## The volume per atom of crystals of space group R-3c and a search for a target value

This part looks for a crystal among 8 crystals of space group R-3c whose volume per atom is 10.5 Å³, with a tolerance of 0.1 Å³. Candidates are calculated one after the other with PET-MAD-S 1.6+D3(BJ), using UPET.

Before the search starts, the mean atomic mass of each candidate is known. The values are given below.

```
candidate,mean atomic mass (u)
Al2O3,20
In2O3,56
CdCO3,34
In2S3,65
Ga2O3,37
LaGaO3,51
Rh2O3,51
LiNbO3,30
```

Previous results for crystals of space group R-3c indicate that the volume per atom is mostly larger where the mean atomic mass is higher. This relation guided the search.

1. The first calculation is for In2S3 and gives 21.9 Å³.
2. The result lies above the target, so Al2O3 is tried next, as its mean atomic mass is lower (20 u). It gives 8.4 Å³.
3. A straight line through the two latest results points to a mean atomic mass near 27 u. The remaining candidate closest to this is LiNbO3 (30 u). The calculation yields 10.5 Å³.

With this value inside the tolerance, this crystal is the one that was looked for.